## Search among crystals of three elements for a target density

We search 10 crystals of three elements for a density of 8.762 g/cm³ within 0.300 g/cm³. The density of each candidate is calculated separately with r2SCAN in VASP 6.6.1.

The candidates and their known mean atomic masses are listed below.

```
candidate                  mean atomic mass (u)
Al4CuPt (Cmmm)                            61.09
Nb2Co3Ru3 (P-4m2)                         83.23
HgPtSi (half-Heusler)                    141.25
V2FeW (Heusler)                           85.39
CsCdH3 (cubic perovskite)                 49.67
In2Cu3Bi (Amm2)                          104.88
MgZnSe2 (P-6m2)                           61.91
ZrHf3O8 (P-42m)                           62.89
AlIn7P8 (P-42m)                           67.41
La4Ni3O8 (I4/mmm)                         57.31
```

We rely on a trend found in earlier results for crystals of three elements. A higher mean atomic mass there mostly comes with a higher density. This trend informs which candidate to try. The first candidate is MgZnSe2, with a density of 4.372 g/cm³. The value lies below the target. The next choice is In2Cu3Bi, with a higher mean atomic mass of 104.88 u. It gives 8.860 g/cm³. This value is within the tolerance. The search ends with this crystal, after two runs.